This entry searches 14 crystals that contain indium for a formation energy of -2.621 eV/atom within 0.100 eV/atom. Each candidate is calculated in turn with MACE-MPA-0+D3(BJ) in MACE. Each candidate with its known mean atomic mass:

| candidate | structure | mean atomic mass (u) |
|---|---|---|
| InSb3Te5Se | Cm | 119.71 |
| Ga3In2As5 | Cm | 81.34 |
| In3Sb3SeS8 | Cm | 69.68 |
| Al2GaInSb4 | P-42m | 90.69 |
| Sc2AlInO6 | R3 | 32.77 |
| In5SbAs2P2 | I-4m2 | 90.77 |
| GaIn5As3P3 | Pm | 80.13 |
| InSbSe3 | R3m | 94.70 |
| YSc3InN5 | R3m | 40.86 |
| Al3In3Sb4As2 | Cm | 88.52 |
| Al5GaIn2O12 | P1 | 31.31 |
| ScGaInN3 | P2_1/m | 45.25 |
| ScInO3 | R-3c | 41.55 |
| Al5InN6 | P31m | 27.81 |

Within crystals that contain indium, earlier data link a higher mean atomic mass with a higher formation energy in most cases. This guides the choice, and the rule is not applied beyond crystals that contain indium.

First candidate: In3Sb3SeS8, giving -0.511 eV/atom.

Too high: the search moves to a lower mean atomic mass, choosing Al5GaIn2O12 (31.31 u). The result is -2.675 eV/atom.

The search stops here, since this crystal meets the target. Total: two runs.